The question here concerns Ge2SbPO (Cm): for what biaxial strain in the (100) plane is its mean nearest-neighbour distance equal to 2.0620 Å, within 0.0008 Å? I address it with LDA, as implemented in CP2K. The available data are limited to the settings -2.25, -1.5, -0.75 and 0 %.

At 0 %, the starting point, the result is 2.0674 Å. The value so far is too high. Since stretching a crystal usually moves its atoms apart, I move to -1.5 %, which gives 2.0575 Å. The straight line through the previous two results meets the target near -0.82 %. I chose -0.75 % as the closest setting and obtained 2.0624 Å. That is close enough to 2.0620 Å, and the search is complete.